We have 13 crystals that contain magnesium. We want one with a Young's modulus of 32 GPa, give or take 5 GPa. Each candidate is calculated in turn, using SevenNet-0+D3(BJ) in SevenNet 0.13.0. Before we start, here is the mean nearest-neighbour distance of each candidate, taken from earlier calculations.

| candidate | mean nearest-neighbour distance (Å) |
|---|---|
| MgCdTe2 (R3m) | 2.78 |
| MgTiO3 (R3c) | 1.90 |
| MgCd2Cl6 (P-31m) | 2.55 |
| Mg4Zr2SiSnN8 (P1) | 1.97 |
| MgZnSe2 (Pmn2_1) | 2.48 |
| MgZnCdO3 (Cm) | 2.02 |
| MgZnCd4O6 (C2) | 2.06 |
| MgZr2O5 (Cmcm) | 2.04 |
| MgCl2 (CdI2 type) | 2.50 |
| MgCd2HgTe4 (Pm) | 2.80 |
| MgZrTiO5 (Cmc2_1) | 1.96 |
| MgCdHg2Te4 (Pc) | 2.80 |
| MgO (zinc blende) | 1.98 |

Among crystals that contain magnesium, a larger mean nearest-neighbour distance mostly goes with a lower Young's modulus. This guides our choice.

First up: MgCdTe2. We get a Young's modulus of 25 GPa.

To bring the value up, the next candidate has a smaller mean nearest-neighbour distance: MgCd2Cl6 (2.55 Å). The result is 24 GPa.

The result for MgCd2Cl6 moved away from the target. This goes against the rule of thumb. So the mean nearest-neighbour distance is not all that counts. We carry on. Since the value is too low, a crystal with a smaller mean nearest-neighbour distance is chosen next. This is MgZnSe2, with 2.48 Å, and it gives 50 GPa.

Draw a straight line through the last two results. It puts the target at a mean nearest-neighbour distance of about 2.53 Å. Of the candidates left, MgCl2 comes nearest, at 2.50 Å. It gives 29 GPa.

This crystal meets the target, 32 GPa, and we stop after four runs.